Using PBEsol in CP2K, we calculate the effective electron mass of 11 crystals that contain indium one at a time until one reaches 0.198 mₑ, within 0.020 mₑ.

Previous calculations supply the minimum direct gap for all candidates, which the table shows.

| candidate | structure | minimum direct gap (eV) |
|---|---|---|
| GaInO3 | R32 | 1.537 |
| In2SiSnO7 | Cm | 1.966 |
| NbInO4 | Cmmm | 1.912 |
| LiInTe2 | I-42d | 1.349 |
| YV2InO8 | I-4 | 2.008 |
| ScInO3 | P3m1 | 2.047 |
| ScAlIn2N4 | R-3m | 1.740 |
| Al2GaInSbAs3 | Amm2 | 0.308 |
| AlGaIn2S5O | Cm | 0.673 |
| RbHf2InO6 | P4/mmm | 1.660 |
| ScInSi2O7 | C2 | 3.409 |

For crystals that contain indium, earlier results link a larger minimum direct gap to a larger effective electron mass in most cases. We let this steer the search.

First we calculate ScInO3, which gives an effective electron mass of 0.333 mₑ.

The value is too high. Next comes NbInO4, whose minimum direct gap of 1.912 eV is smaller, and it gives 0.586 mₑ.

The value for NbInO4 departs from the target, against expectation. We keep in mind that the minimum direct gap is only a guide, and go on. We need a lower value, so we choose LiInTe2, with a smaller minimum direct gap of 1.349 eV. Its result is 0.180 mₑ.

With this crystal the search is complete after three runs, since it is the one we are looking for.